A target substitution energy among copper-doped crystals

Which of 13 copper-doped crystals reaches a substitution energy of 5.0 eV, within 0.2 eV? SevenNet-l3i5 calculations in SevenNet 0.13.0 test one candidate at a time.

The table lists the distance to the site's neighbours of each candidate, as known from earlier calculations.

| candidate | crystal structure | defect | mean distance to neighbours (Å) |
|---|---|---|---|
| LaRu2 | cubic Laves | Cu-doped, cell of 24 atoms | 2.75 |
| LiPd7 | Fm-3m | Cu-doped, cell of 32 atoms | 2.75 |
| MgAlGaO4 | Imma | Cu-doped, cell of 28 atoms | 1.99 |
| Mg3H3N | Pm-3m | Cu-doped, cell of 28 atoms | 2.12 |
| Al2PtRu | Heusler | Cu-doped, cell of 32 atoms | 2.63 |
| TaBe2 | cubic Laves | Cu-doped, cell of 24 atoms | 2.74 |
| MnZnNi6 | P4/mmm | Cu-doped, cell of 32 atoms | 2.51 |
| CdHg2S3 | P3m1 | Cu-doped, cell of 24 atoms | 2.33 |
| FeCoPt2 | P4/mmm | Cu-doped, cell of 32 atoms | 2.71 |
| CoNiSi4 | R-3m | Cu-doped, cell of 24 atoms | 2.43 |
| Co3IrSi3Ge | R3 | Cu-doped, cell of 32 atoms | 2.60 |
| Al6Ni2IrRu3 | P4mm | Cu-doped, cell of 24 atoms | 2.61 |
| MgZnO2 | Pm | Cu-doped, cell of 24 atoms | 2.03 |

Among copper-doped crystals, those whose distance to the site's neighbours is larger have mostly shown a lower substitution energy in earlier results. The search uses this as a guide.

First up is Cu-doped LiPd7, at 1.0 eV. The result is too low. Next comes Cu-doped Mg3H3N, whose distance to the site's neighbours is smaller (2.12 Å). It gives 2.2 eV. Since the result falls short of the target, the next candidate is chosen with a smaller distance to the site's neighbours. This is Cu-doped MgAlGaO4, with a distance to the site's neighbours of 1.99 Å, and its calculation yields 5.0 eV. This crystal fits the target, so the search stops here.